# Dependence of the formation energy of ZrInC2 (P2/m) on share of Zr replaced by Hf

The question is at which share of Zr replaced by Hf the formation energy of ZrInC2 (P2/m) reaches 0.3857 eV/atom, within 0.0005 eV/atom. Calculations with PBEsol in GPAW 26.7.0 answer it. Calculations are available only at 0, 33.3, 66.7 and 100 %, so the answer must be chosen from these settings.

At 66.7 %, the starting point, the result is 0.3871 eV/atom. This is too high, and one run does not show which way to go, so a second run follows at 100 %. It gives 0.3847 eV/atom. Neither 66.7 % nor 100 % reaches 0.3857 eV/atom within the tolerance, although their results enclose it and the two settings are neighbours. The better of them is 100 %, giving 0.3847 eV/atom. A straight line between their results meets the target at about 86 %.